**Finding the pressure that gives ZnSe (zinc blende) the Grüneisen parameter we want**

We run VASP 6.6.1 with PBE on ZnSe (zinc blende) and change the pressure until the Grüneisen parameter lands on 0.72, within 0.01. Here the calculations cover 0, 1, 2 and 3 GPa and no other settings.

We begin with 0 GPa, which gives 0.89. Starting at an end of the range, we get a value that is too high. That leaves one direction to search in. 1 GPa comes next and gives 0.83. A straight line through our last two results says about 2.8 GPa. We pick 3 GPa, the setting nearest to it, and get 0.72. We now hit 0.72 within the tolerance, which finishes the search after three runs.

This table collects the runs described above, in the order we did them.

```
pressure (GPa),Grüneisen parameter at 300 K
0,0.89
1,0.83
3,0.72
```